This entry searches 12 crystals of three elements for a band gap of 6.03 eV within 0.20 eV, calculating one candidate at a time by G0W0@PBE in VASP. The structures used here had been relaxed beforehand with PBEsol, not with the method of the calculations themselves. Known beforehand is the mean atomic mass of each candidate. It is listed here.

\begin{tabular}{lrr}
\hline
candidate & structure & mean atomic mass (u) \\
\hline
Mg4ZrN4 & P-43m & 27.16 \\
Al5GaN6 & P31m & 24.06 \\
MgSnN2 & I-42d & 42.76 \\
NbRuSb & half-Heusler & 105.25 \\
NaNO3 & R-3c & 17.00 \\
WSiO5 & Pm & 41.70 \\
CaTeO4 & I4\_1/a & 38.61 \\
AlAgO2 & P6\_3/mmc & 41.71 \\
Li2HfF6 & P-31m & 34.04 \\
SnSiO4 & I4\_1/a & 35.13 \\
AlInO3 & R3c & 37.96 \\
ZrHfO4 & I4\_1/a & 55.62 \\
\hline
\end{tabular}

Among crystals of three elements, a higher mean atomic mass has mostly gone with a smaller band gap in earlier results. I let this guide which candidate to try. NbRuSb comes first and gives 0.59 eV. That is too low, so I turn to a crystal with a lower mean atomic mass: ZrHfO4, whose mean atomic mass is 55.62 u. It gives 5.91 eV. The search is complete after two runs, since this is the crystal sought.